This page follows a search among 12 crystals of space group R3m for a band gap of 3.45 eV, within 0.20 eV. Each candidate gets its own SCAN calculation in GPAW 26.7.0. The following table gives the mean nearest-neighbour distance of the candidates, taken from earlier calculations.

| candidate | mean nearest-neighbour distance (Å) |
|---|---|
| SrHfO3 | 2.18 |
| GaInSbAs | 2.55 |
| KNbO3 | 2.05 |
| KNO3 | 1.55 |
| Cd2TeSe | 2.69 |
| Ga2SbAs | 2.51 |
| Ga2BiAs | 2.53 |
| GeSiC2 | 1.77 |
| SrZrO3 | 2.18 |
| ScCdPS | 2.49 |
| SrTiO3 | 2.05 |
| Si3Ge | 2.36 |

For crystals of space group R3m, earlier results link a larger mean nearest-neighbour distance to a smaller band gap in most cases, and we pick candidates accordingly. We begin with Ga2BiAs and obtain a band gap of 0.00 eV. Since the value is too low, we try GeSiC2, which has a smaller mean nearest-neighbour distance (1.77 Å). It gives 0.58 eV. Too low, so we pick KNO3, with a smaller mean nearest-neighbour distance of 1.55 Å, and get 3.55 eV. This crystal meets the target of 3.45 eV, so the search ends after three runs.